The aim is to find the biaxial strain in the (0001) plane at which the mean nearest-neighbour distance of ZrHf4NbN6 (P3m1) reaches 2.249 Å, within 0.002 Å. This is determined from r2SCAN calculations in VASP. Only the following settings can be computed: -3, -1.5, 0, +1.5 and +3 %.

The initial run is at 0 %. It gives 2.236 Å. The last result is too low. Given that stretching a crystal usually moves its atoms apart, the search moves to +3 %. This setting yields 2.261 Å. A straight line through the last two runs reaches the target at about +1.6 %. The nearest available setting is +1.5 %, which gives 2.248 Å. The value falls inside the tolerance, which ends the search.